The question considered here is at which biaxial strain in the (010) plane the mean nearest-neighbour distance of MnCoNiPd (Pmm2) reaches 2.475 Å, to within 0.001 Å. It is answered by calculations with PBEsol in VASP. It should be understood that results can be obtained solely at -1, 0, +1 and +2 %.

A first calculation at 0 % yields 2.460 Å. The next run uses +2 % and gives 2.475 Å. This setting was chosen because the value so far was too low, and stretching a crystal usually moves its atoms apart. This value lies within the tolerance, so no further runs are needed.